Calculations with LDA in GPAW 26.7.0 are used, one candidate at a time, to find which of 13 films with (100) faces has an ionisation energy of 5.929 eV to within 0.100 eV. Prior to the calculations reported here, each structure was relaxed with r2SCAN.

Values of the band gap, known from earlier calculations, are collected below for all candidates.

| candidate | crystal structure | film | band gap (eV) |
|---|---|---|---|
| BPS4(100) | I-4 | 7.9 Å | 1.9 |
| SiO2(100) | P4_12_12 | 10.1 Å | 2.6 |
| AlIn2As3(100) | I-4m2 | 10.5 Å | 0.7 |
| LiC(100) | Immm | 10.9 Å | 3.1 |
| AlGa2N3(100) | Cmc2_1 | 14.2 Å | 2.4 |
| SnPbTeS(100) | Pmmn | 8.7 Å | 0.5 |
| SiGeO4(100) | P2_1 | 4.3 Å | 4.2 |
| TlS(100) | I4/mcm | 11.5 Å | 0.9 |
| BSbO4(100) | I-4 | 7.2 Å | 2.6 |
| Si2Sn(100) | I-4m2 | 6.1 Å, H-capped | 0.9 |
| Sr2ZrTiO6(100) | I4/m | 11.2 Å | 2.9 |
| Zn2AgBO4(100) | I-42m | 4.7 Å | 1.1 |
| Li2SO4(100) | P2_1/c | 8.1 Å | 5.9 |

The choice of the next candidate draws on earlier results for films with (100) faces: there, a larger band gap mostly accompanies a higher ionisation energy. The first candidate is SiGeO4(100), with an ionisation energy of 8.611 eV. Too high a result points to a smaller band gap, and SnPbTeS(100), at 0.5 eV, is calculated next, yielding 4.477 eV. According to a linear estimate from the last two results, the target lies at a band gap of about 1.8 eV. Among those left, BPS4(100) is nearest (1.9 eV) and gives 5.335 eV. From a straight line through the last two points, a band gap of about 2.9 eV should meet the target. The nearest candidate left is Sr2ZrTiO6(100), at 2.9 eV, giving 6.467 eV. The last two results, joined by a straight line, point to a band gap of about 2.4 eV. With 2.4 eV, AlGa2N3(100) comes closest of the remaining candidates. Its result is 6.243 eV. Taken together, the five runs narrow the expected band gap of the wanted crystal to the range between 1.9 eV and 2.4 eV, with 5.929 eV as the aim. None of the candidates not yet tried lies in that range, so the search stops here. The closest value obtained was 6.243 eV, for AlGa2N3(100).